Calculations with PBE in VASP 6.6.1 are used to identify which of 9 films with (110) faces that contain magnesium has a work function of 3.15 eV, to within 0.04 eV. They are done one candidate at a time. Values of the mean nearest-neighbour distance from earlier calculations are available for all candidates and are listed below.

| candidate | crystal structure | film | mean nearest-neighbour distance (Å) |
|---|---|---|---|
| MgNi4HgSi2(110) | – | 8 Å, Mg at the surface | 2.41 |
| MgAg2(110) | C2/m | 5.9 Å | 2.80 |
| KMg2(110) | – | 11 Å, Mg at the surface | 3.70 |
| Li2Mg2Sc(110) | – | 9 Å, Sc at the surface | 2.95 |
| MgCuSn(110) | half-Heusler | 6.6 Å | 2.67 |
| Li3Mg2(110) | – | 9 Å, Li at the surface | 2.92 |
| MgPd(110) | CsCl type | 11.3 Å | 2.72 |
| MgPb(110) | P4/mmm | 7.8 Å | 3.22 |
| MgAu(110) | CsCl type | 4.7 Å | 2.80 |

Earlier results for films with (110) faces that contain magnesium show that those with a larger mean nearest-neighbour distance mostly have a smaller work function. This guides the choice of the next candidate. The calculation for MgPb(110), the first candidate, yields 3.86 eV. Too high. We move to a larger mean nearest-neighbour distance and take KMg2(110), whose mean nearest-neighbour distance is 3.70 Å. The result is 3.14 eV. This agrees with the target of 3.15 eV within the tolerance, which identifies the crystal sought after two runs.